Among 13 crystals of space group R-3 that contain oxygen, one with a minimum direct gap of 2.260 eV, within 0.100 eV, is sought. Candidates are calculated one at a time with mBJ in VASP. The structures used here are those relaxed with PBE. The table gives the mean atomic mass, already known, for every candidate.

```
candidate,mean atomic mass (u)
MgSiO3,20
Tl6TeO6,112
SrSnB2O6,32
CaSnB2O6,28
GePbB2O6,40
Na2TaNbO6,42
MgSnB2O6,26
LiNbO3,30
Li16Nb2N8O,16
KSbO3,42
ZnGeO3,37
CdSnO3,56
NaSbO3,39
```

In earlier results for crystals of space group R-3 that contain oxygen, the minimum direct gap is mostly smaller where the mean atomic mass is higher. Candidates are chosen accordingly. Starting with CaSnB2O6 gives 5.632 eV. To bring the value down, CdSnO3 with a higher mean atomic mass (56 u) is calculated next: 2.891 eV. Since the value is too high, the search moves to a higher mean atomic mass: Tl6TeO6 (112 u), giving 2.297 eV. The result is within the tolerance, and this crystal is the one sought.